At which biaxial strain in the (0001) plane does the mean nearest-neighbour distance of SrSn2As2 (R-3m) come to 2.8954 Å, to within 0.0020 Å? Calculations with MACE-MPA-0 in MACE are used to find out. Only the settings -1.6, -0.8, 0, +0.8 and +1.6 % can be run.

At 0 %, the calculated value is 2.8903 Å. The current result is too low. Since stretching a crystal usually moves its atoms apart, the next run uses +1.6 %, on the side this indicates. It gives 2.9103 Å.

The target is bracketed by 0 % and +1.6 %. A run at +0.8 %, which lies between the two, gives 2.9002 Å. Of the available settings, 0 % and +0.8 % are neighbours whose results lie on either side of the target of 2.8954 Å, both outside the tolerance. +0.8 % gives the closest value, 2.9002 Å. The target would be reached at about +0.41 % on a straight line between the two results.